We want the biaxial strain in the (0001) plane at which ZrPtSnSe6 (R3) has a volume per atom of 24.63 Å³, to within 0.03 Å³. To find it we run rev-vdW-DF2 in VASP at several settings. Calculations can be done at -1.6, -0.8, 0, +0.8 and +1.6 %, and at no other setting.

Starting point: 0 %, which gives 24.81 Å³.

The current result is too high. It helps to recall that stretching a crystal usually gives it more volume. Following that, we moved to −0.8 %, with a result of 24.64 Å³.

That is close enough to 24.63 Å³ to count, so the search ends after two runs.